### Search over thickness of a film with (110) faces for a set electron affinity of HgSe (zinc blende)

Target: an electron affinity of 4.75 eV for HgSe (zinc blende), within 0.02 eV. To get there, the thickness of a film with (110) faces is changed and each run is calculated in Quantum ESPRESSO 7.5 with PBEsol. The available settings are 6.6, 8.8, 10.9 and 13.1 Å, and no others can be run.

Run 1, at 10.9 Å, yields 4.95 eV. Too high so far, and one run does not show which way to go. A second run at 8.8 Å gives 4.75 eV. That is within the tolerance of the target, so the search stops here.